This protocol describes a search through 10 crystals of space group R-3m for a band gap of 0.87 eV, within 0.09 eV. The candidates are calculated one by one with VASP at the HSE06 level. We took the crystal structures from an earlier relaxation with PBEsol. Each candidate is listed below with its mean atomic mass, which is known in advance.

| candidate | mean atomic mass (u) |
|---|---|
| InCo3SnS2 | 67.78 |
| Rb2MgC2O6 | 28.66 |
| NaYS2 | 44.00 |
| Ba2PBr | 96.38 |
| Y2Al3In3N8 | 44.70 |
| AgRu | 104.47 |
| CsInS2 | 77.96 |
| Ba2PI | 108.13 |
| Ba2PCl | 85.27 |
| CsPt2Se3 | 126.66 |

For crystals of space group R-3m, earlier results indicate that the band gap is mostly smaller when the mean atomic mass is higher. The next candidate is chosen with this in mind.

Run 1: Y2Al3In3N8, which gives 2.33 eV. The result is above the target. We therefore choose a candidate with a higher mean atomic mass, namely InCo3SnS2 (67.78 u), and obtain 0.89 eV. This value matches the target of 0.87 eV, so the crystal is the one sought, and we stop here.